We want the biaxial strain in the (001) plane at which TiTa (Cmmm) has a density of 10.697 g/cm³, to within 0.005 g/cm³. The runs below use SevenNet-0 in SevenNet. Keep in mind that the calculations are available at 0, +1, +2 and +3 % and at no other settings.

Run 1 is at 0 % and yields 10.720 g/cm³. The current value is too high, and stretching a crystal usually lowers its density. This points to +2 % as the next setting. The run gives 10.657 g/cm³.

A straight line through the last two runs reaches the target at about +0.7 %. The nearest available setting is +1 %, which gives 10.700 g/cm³. That result is close enough to the target, and the search ends.